## RbKIBr (R3m): strain along [0001] under uniaxial stress required for a given transverse strain

The aim was to find the strain along [0001] under uniaxial stress at which the transverse strain of RbKIBr (R3m) reached -0.415 %, within 0.040 %. This was determined by calculations with LDA in Quantum ESPRESSO. Calculations could be carried out only at -1, -0.5, +0.5 and +1 %.

The run at -1 % came first and gave 0.407 %. -0.5 % was tried next and gave 0.204 %. It had been chosen because the value was too high and because a crystal that is stretched in one direction usually shrinks across it. A linear estimate from the last two runs gave about +1.02 %, and the calculation was therefore made at +1 %, the nearest setting, yielding -0.397 %. This met the tolerance, and the search stopped after three runs.

The runs were entered in the following table in the order in which they were performed.

| strain (%) | transverse strain (%) |
|---|---|
| -1 | 0.407 |
| -0.5 | 0.204 |
| 1 | -0.397 |